For SnSb2Te4 (single layer), we search for the strain along the line at right angles to a shortest lattice vector under uniaxial stress that brings the film height to 11.071 Å, accepting any result within 0.010 Å. All runs use PET-MAD-S 1.6 in UPET 0.3.1. Runs are available at 0, +1.5, +3 and +6 % and at no other settings.

The search opens with a run at 0 %, which gives 11.130 Å. With the first run at a limit of the range and its value too high, the remaining choices all lie on one side. The run at +3 % yields 11.009 Å. Fitting a straight line through the last two runs, we expect the target near +1.5 %. The closest setting available is +1.5 %, and there the result is 11.069 Å. This is within the tolerance, so the search is complete.